This search targets a volume per atom of 11.480 Å³, within 0.100 Å³, for GeO2 (rutile). The variable is the share of Ge replaced by Sn, and PBEsol calculations in the unnamed plane-wave code supply each value. Runs are available at 0, 25, 50, 75 and 100 % and at no other settings.

A first run at 0 % returns 9.425 Å³. The initial run, at the extreme setting, undershoots. Since nothing lies further out, the search continues inward with 25 %, which returns 10.123 Å³. From the last two runs, a linear estimate gives about 74 %. The nearest setting we can use is 75 %, which yields 11.486 Å³. This is within the tolerance of the target value, so the search ends.